## Candidates among crystals that contain sulfur with a prescribed Young's modulus

Among 15 crystals that contain sulfur, a crystal with a Young's modulus of 58.0 GPa, within 3.0 GPa, is sought. Calculations with SevenNet-0 in SevenNet 0.13.0 are carried out for one candidate after another. Listed below, for each candidate, is the formation energy as obtained in earlier calculations.

```
candidate            formation energy (eV/atom)
AlGaW2S8 (Cm)                           −0.5846
K2TaNbS6 (P4/mmm)                       −0.9423
ZnHg2Te2S (Imm2)                        −0.2841
Hg6Te3SeS2 (P31m)                       −0.1513
MgZn5Se3S3 (P3m1)                       −0.8531
Li4Ag4S3O (Imm2)                        −0.7271
NiPt3S4 (Pmmm)                          −0.4067
Zn2Cd2SeS3 (P3m1)                       −0.6765
Li2VNiS4 (C2/m)                         −0.8499
Co4Se3S5 (R3)                           −0.3047
ZnCd2TeSeS (Pmn2_1)                     −0.5828
MgTi2Se2S2 (C2/m)                       −1.2997
CdPbSeS (R3m)                           −0.5237
Zn3CdHgS5 (R3m)                         −0.6080
Sn2Te2SeS (C2/m)                        −0.2480
```

A trend known from earlier results for crystals that contain sulfur was used: a higher formation energy mostly goes with a lower Young's modulus.

The first candidate is AlGaW2S8, and its Young's modulus comes out as 79.0 GPa. The last value lies above the target. Moving to a higher formation energy, NiPt3S4 (−0.4067 eV/atom) is calculated, and 59.5 GPa is obtained. The target of 58.0 GPa is matched within the tolerance by this crystal, and the search was closed after two runs.